## Finding which of the films that contain phosphorus reach a wanted electron affinity

Here 11 films that contain phosphorus are screened for an electron affinity of 4.497 eV, within 0.050 eV. The electron affinity of each candidate is computed separately with PBE+D4 in CP2K. The geometries used here come from an earlier relaxation with PBEsol.

The band gap of each candidate is known from earlier calculations. The following table lists these values.

| candidate | crystal structure | film | band gap (eV) |
|---|---|---|---|
| In3AsP2(100) | I-4m2 | 6.3 Å | 0.483 |
| Ca4P2O(100) | I4/mmm | 4.5 Å | 1.221 |
| AlGaPN(11-20) | P3m1 | 3.5 Å | 2.506 |
| Ga2AsP(11-20) | P3m1 | 3.9 Å | 1.894 |
| InP(110) | zinc blende | 14.5 Å | 1.082 |
| GaBP2(11-20) | P3m1 | 7.0 Å | 0.969 |
| Al5As3P2(100) | Imm2 | 4.0 Å | 2.110 |
| BP(10-10) | wurtzite | 16.5 Å | 0.501 |
| GaP(110) | zinc blende | 11.5 Å | 1.136 |
| Ga2PN(11-20) | R3m | 3.5 Å | 2.408 |
| Al2InAs2P(010) | Cm | 4.1 Å | 1.928 |

Among films that contain phosphorus, a larger band gap mostly goes with a smaller electron affinity, as earlier results show. The search uses this to choose the next candidate.

Beginning with AlGaPN(11-20), the calculated electron affinity is 3.209 eV. A result that is too low calls for a smaller band gap. The candidate Ca4P2O(100) has 1.221 eV. It yields 1.804 eV. Contrary to expectation, Ca4P2O(100) lies further from the target. This shows that the band gap alone does not decide the outcome. Being below the target, this calls for a candidate with a smaller band gap. In3AsP2(100), at 0.483 eV, gives 4.638 eV. A straight line through the last two results puts the target at a band gap of about 0.520 eV. Of the crystals left, BP(10-10) comes nearest (0.501 eV) and gives 4.495 eV. With this result, the target of 4.497 eV is met within the tolerance. The crystal sought has thus been found.